Finding the share of Se replaced by Te that gives PdSbSe (P2_13) a chosen mean nearest-neighbour distance

What share of Se replaced by Te brings the mean nearest-neighbour distance of PdSbSe (P2_13) to 2.6573 Å? We accept anything within 0.0040 Å and find it with PET-MAD-S 1.6 calculations in UPET. The list of possible settings is short: 0, 25, 50, 75 and 100 %. Nothing outside that list can be run.

A first run at 50 % gives 2.6761 Å.

The value is above the target, and one point doesn't show us the direction. A second run at 25 % gives 2.6587 Å. That is within the tolerance, and the search stops after two runs.